**Finding the strain along [0001] under uniaxial stress that gives Sc3BiO6 (R3) a set volume per atom**

For Sc3BiO6 (R3), the strain along [0001] under uniaxial stress that gives a volume per atom of 12.474 Å³, within 0.007 Å³, is sought with PBEsol calculations in Quantum ESPRESSO. The search is limited to runs at 0, +0.5, +1 and +1.5 %.

A first calculation at +1.5 % yields 12.552 Å³. The current value is too high. As stretching a crystal usually gives it more volume, the search steps to +0.5 % and obtains 12.488 Å³. The last step went the right way but not far enough. At 0 %, further on, the result is 12.453 Å³. No setting meets the target of 12.474 Å³. It lies between the results of the neighbouring settings 0 % and +0.5 %, but neither is within tolerance. The closest is +0.5 %, at 12.488 Å³. A straight line between the two results reaches the target at about +0.30 %.

Table of runs, in order of execution:

| strain (%) | volume per atom (Å³) |
|---|---|
| 1.5 | 12.552 |
| 0.5 | 12.488 |
| 0 | 12.453 |